## Searching crystals of two elements for a target elastic constant C11

We search 9 crystals of two elements for one with an elastic constant C11 of 49.9 GPa to within 10.0 GPa, running PBEsol calculations in GPAW one candidate at a time.

Earlier calculations give the volume per atom of each candidate, listed below.

```
candidate     structure  volume per atom (Å³)
CaAl2       cubic Laves                20.939
OsPb              P2_13                18.592
BaCl2          fluorite                31.692
SiO2              I-4m2                21.395
NiPt3        Cu3Au type                14.012
CoAg          CsCl type                13.660
BaS           rock salt                31.993
GeO2             rutile                 9.485
Rb2O       antifluorite                25.058
```

Among crystals of two elements, a larger volume per atom has mostly gone with a lower elastic constant C11 in earlier results, which helps us decide what to try.

We start with GeO2, whose elastic constant C11 comes out as 301.7 GPa. That is too high, so the next candidate should have a larger volume per atom: Rb2O, with 25.058 Å³. It gives 63.1 GPa. Since the result is above the target, we pick a crystal with a larger volume per atom, namely BaCl2 (31.692 Å³). It gives 56.5 GPa. That matches the target of 49.9 GPa, so this is the crystal we were looking for, found after three runs.